Among 9 crystals of space group Cm, we seek one whose formation energy is −1.92 eV/atom, to within 0.10 eV/atom. Runs in MACE 0.3.16 with MACE-MPA-0 give the formation energy candidate by candidate.

Each candidate already has a calculated volume per atom. The values are these:

```json
[
  {"candidate": "In4Sb3P", "volume per atom (Å³)": 33.480},
  {"candidate": "In5Sb2As3", "volume per atom (Å³)": 32.206},
  {"candidate": "TaNb2AsP2", "volume per atom (Å³)": 16.169},
  {"candidate": "LaY2Al3O9", "volume per atom (Å³)": 12.630},
  {"candidate": "Al5Cu3Rh2", "volume per atom (Å³)": 14.450},
  {"candidate": "KZrTiSnO6", "volume per atom (Å³)": 20.983},
  {"candidate": "AlGa3SbAs2P", "volume per atom (Å³)": 24.191},
  {"candidate": "ZrTaNb2N4", "volume per atom (Å³)": 11.308},
  {"candidate": "La3AlO6", "volume per atom (Å³)": 14.867}
]
```

Earlier results for crystals of space group Cm show a trend: the volumes per atom and formation energies mostly rise together. This trend steers the choice of the next candidate. We start with La3AlO6. Its formation energy comes out as −3.41 eV/atom. The result falls short of the target. We move to a larger volume per atom and pick AlGa3SbAs2P (24.191 Å³), which gives −0.33 eV/atom. The last two results, joined by a straight line, call for a volume per atom near 19.378 Å³. Among the candidates left, KZrTiSnO6 at 20.983 Å³ comes nearest and gives −2.52 eV/atom. No candidate is left to try in the range that matters. The rule guiding the search, together with the results so far, puts the volume per atom of the wanted crystal between 20.983 Å³ and 24.191 Å³. The closest value so far is −2.52 eV/atom, for KZrTiSnO6. The search ends here.